## Selecting among crystals of space group P-43m by isotopically pure lattice thermal conductivity at 300 K

Which of 10 crystals of space group P-43m reaches an isotopically pure lattice thermal conductivity at 300 K of 34 W/(m K), within 4 W/(m K)? Candidates are calculated one after another with PBEsol in VASP. Earlier calculations give the transverse speed of sound for each candidate:

\begin{tabular}{lr}
\hline
candidate & transverse speed of sound (km/s) \\
\hline
Cd4SeS3 & 1.84 \\
AlB3As4 & 4.20 \\
Mg3PbSe4 & 1.03 \\
LuSc3N4 & 2.88 \\
In4AsP3 & 2.48 \\
Si3C5 & 8.17 \\
MgZn3Te4 & 1.92 \\
Be4TeSe3 & 3.29 \\
In4BiP3 & 2.12 \\
AlGa3Sb4 & 2.42 \\
\hline
\end{tabular}

The choice is guided by earlier results for crystals of space group P-43m: where the transverse speed of sound is higher, the isotopically pure lattice thermal conductivity at 300 K is mostly higher as well. The search starts with AlB3As4: isotopically pure lattice thermal conductivity at 300 K is 103 W/(m K). AlGa3Sb4 follows, chosen for its lower transverse speed of sound of 2.42 km/s. Result: 32 W/(m K). With this result inside the tolerance, this crystal is the answer. The search ends.